Task: find the strain along [110] under uniaxial stress at which the volume per atom of Hg4Te3Se (P-43m) reaches 32.247 Å³, within 0.010 Å³. We answer this with LDA calculations in VASP. You can run the calculation at -0.8, 0, +0.8 and +1.6 %, but at no other setting.

Run 1 is at 0 %. We get 32.223 Å³. The value so far is too low. Since stretching a crystal usually gives it more volume, we move to +0.8 %. It gives 32.285 Å³. No setting meets the tolerance. The neighbouring settings 0 % and +0.8 % give results on either side of 32.247 Å³. The better of the two is 0 %, at 32.223 Å³. Linear interpolation puts the target near +0.31 %.